## How to set the pressure so that CoNiRuSi6 (I4mm) reaches a chosen change in volume per atom

The question is at which pressure the change in volume per atom of CoNiRuSi6 (I4mm) reaches -0.7 %, within 0.1 %. I answered it with r2SCAN calculations in VASP. For this one, runs can be done at 1.5, 3, 4.5 and 6 GPa and nowhere in between.

Starting at 4.5 GPa, the run gives -2.2 %.

Too low, but a single run doesn't show the trend. A second run at 6 GPa gives -2.9 %.

From the last two results, a straight line hits the target at roughly 1.3 GPa. The nearest setting, 1.5 GPa, gives -0.8 %.

That meets the target within the tolerance, and the search ends here.

The table below lists every run from above in the order it was carried out.

```
pressure (GPa)  change in volume (%)
4.5                             -2.2
6                               -2.9
1.5                             -0.8
```